# Tuning the density of Ni2PdPtSi4 (Pm) by strain along [010] under uniaxial stress

I look for the strain along [010] under uniaxial stress that gives Ni2PdPtSi4 (Pm) a density of 8.084 g/cm³, within 0.006 g/cm³. Method: r2SCAN, run in VASP. Runs are possible at 0, +1.5, +3 and +4.5 % only.

I start at +4.5 %. It gives 8.073 g/cm³.

The value so far is too low. Since stretching a crystal usually lowers its density, I moved to +3 %, which gave 8.102 g/cm³. No setting meets the tolerance. The target lies between the results of +3 % and +4.5 %, but neither is close enough. The closer one is +4.5 %, with 8.073 g/cm³. A straight line between the two results reaches 8.084 g/cm³ at about +3.9 %.